The lattice parameter a of Zr (fcc) should come to 4.15 Å, within 0.02 Å. The question is which share of Zr replaced by Ti achieves this. Runs with PET-OMAD-S in UPET 0.3.1 are used to find out. The search is limited to 0, 25, 75 and 100 %. Runs cannot be made at any other setting.

A first calculation at 25 % gives 4.37 Å. That is too high. The direction is not yet known. A second run goes at 0 %. It gives 4.46 Å. A linear estimate from the last two runs points to about 86 %. The closest setting that can be used is 75 %. The result there is 4.16 Å. That is close enough to 4.15 Å. No further runs are needed.